The aim is to find, among 11 crystals that contain bromine, one with a band gap of 2.969 eV, to within 0.200 eV. Candidates are calculated one after another with AM05, using SIESTA. The table below collects the formation energy for every candidate, as found in earlier calculations.

```
candidate	structure	formation energy (eV/atom)
NaCaLaBr6	P312	-2.14
Sr4IBr7	Cm	-2.23
CsCu2Br3	Cmcm	-0.87
CuAg3Br4	P-43m	-0.30
CaSbBr	Fdd2	-0.90
RbZn2BBr2O3	R32	-1.79
Ca4IBr7	Cm	-2.11
RbAu3PBr	P3m1	-0.23
ScV2BrN2	P-6m2	-1.11
CsPbBr3	Pnma	-1.49
KGeI2Br	P4/mmm	-1.05
```

In previous results for crystals that contain bromine, the band gap is mostly smaller when the formation energy is higher. That trend guides which candidate to try. The first candidate is KGeI2Br, with a band gap of 0.225 eV. Too low, so a lower formation energy is wanted next. NaCaLaBr6, with -2.14 eV/atom, gives 3.701 eV. A straight line through the last two results puts the target at a formation energy of about -1.91 eV/atom. Of the crystals left, RbZn2BBr2O3 comes nearest, at -1.79 eV/atom, and gives 4.033 eV. RbZn2BBr2O3 does not follow the rule of thumb: its result is further from the target. Other factors besides formation energy play a part, so we go on. Since the value lies above the target, we take CsPbBr3, whose formation energy is higher at -1.49 eV/atom. Its result is 2.870 eV. The result is within the tolerance. This is the crystal we were searching for.